### The share of Pt replaced by Pd at which Pt2SiGe (Pm) reaches the wanted Young's modulus

To find the share of Pt replaced by Pd that gives Pt2SiGe (Pm) a Young's modulus of 121.3 GPa (within 0.5 GPa), I ran UPET 0.3.1 with PET-OMat-S at several settings. We can only run it at 25, 62.5, 87.5 and 100 %.

The first run, at 25 %, gave 140.9 GPa. My first run was at an end of the range. The value came out too high. That leaves settings on one side only, so I moved to 87.5 %. It gives 122.5 GPa. That went the right way, but not far enough. Next was 100 %, further on. It gave 121.2 GPa. This lies within the tolerance of the target. The search took three runs.